The objective is a lattice parameter a of 3.9827 Å for NaLaHf2O6 (P4/mmm), to within 0.0030 Å, by adjusting the pressure. Each run is a PBEsol calculation in Quantum ESPRESSO. Only the following settings can be evaluated: 0, 3, 6 and 9 GPa.

A first calculation at 0 GPa yields 4.0515 Å. At this stage the result is too high. It is known that pressure usually shortens the lattice parameters. The search therefore moves to 3 GPa, where the value is 4.0274 Å. Drawing a straight line through the two most recent results gives an estimate of about 8.6 GPa. At 9 GPa, the nearest setting available, the value is 3.9839 Å. The result agrees with the target of 3.9827 Å within the tolerance, so no further runs are needed.